**Matching a target maximum atomic spin moment among crystals of space group P-4m2**

This search uses PBEsol in GPAW 26.7.0 to calculate the maximum atomic spin moment of 13 crystals of space group P-4m2, one at a time, until one comes to 3.178 μB within 0.100 μB. The geometries come from an earlier relaxation with PBE. The table below shows each candidate's density of states near the Fermi level, as found in earlier calculations.

```
candidate   DOS within 0.2 eV of the Fermi level (states/eV per atom)
RbScCuN2                                                         0.61
RbScFeN2                                                         0.67
ZnCuO2                                                           0.65
VGeSnC                                                           0.62
Fe2Co3Pt3                                                        0.82
Sc3V3Tl2C2                                                       0.59
MnCoCu3Pd3                                                       1.14
Mn2Co3Ni3                                                        1.44
Fe2Ni3Pt3                                                        0.85
Fe3Pd3Pt2                                                        0.91
Fe3Co3Pt2                                                        1.00
MnCoNi3Pd3                                                       1.11
Fe2Pd3Pt3                                                        1.03
```

Among crystals of space group P-4m2, a higher density of states near the Fermi level has mostly gone with a larger maximum atomic spin moment in earlier results. That is used here to pick candidates. We start with Fe2Co3Pt3. Its maximum atomic spin moment comes out at 2.947 μB. Since the value falls short, we turn to Fe2Ni3Pt3, with a higher density of states near the Fermi level of 0.85 states/eV per atom. The result is 3.052 μB. The result is below the target. Moving to a higher density of states near the Fermi level, we try Fe3Pd3Pt2 (0.91 states/eV per atom), which gives 3.026 μB. Against the rule of thumb, Fe3Pd3Pt2 took the result further from the target. Clearly density of states near the Fermi level is not the whole story, and we continue. Since the value falls short, we turn to Fe3Co3Pt2, with a higher density of states near the Fermi level of 1.00 states/eV per atom. The result is 2.710 μB. Here the rule of thumb fails: Fe3Co3Pt2 lands further from the target. Density of states near the Fermi level is clearly only part of the picture. The search continues. Since the value falls short, we turn to MnCoNi3Pd3, with a higher density of states near the Fermi level of 1.11 states/eV per atom. The result is 3.665 μB. A linear estimate from the last two results points to a density of states near the Fermi level of about 1.05 states/eV per atom. The closest remaining candidate is Fe2Pd3Pt3 (1.03 states/eV per atom), which gives 3.224 μB. This crystal meets the target, so the search is done.